This search asks at which share of Mg replaced by Cd Mg2Ge (antifluorite) reaches a volume per atom of 21.990 Å³, within 0.060 Å³. The unnamed code with r2SCAN supplies the values. Only the settings 0, 25, 50, 75 and 100 % are available for a run, and the search stays within them.

Starting at 0 %, we find 21.508 Å³. The search starts at the end of the available range, but the value there is too low. As a result, every remaining candidate lies on one side, and 50 % comes next. It yields 21.999 Å³. This lies within the tolerance, so the search stops after two runs.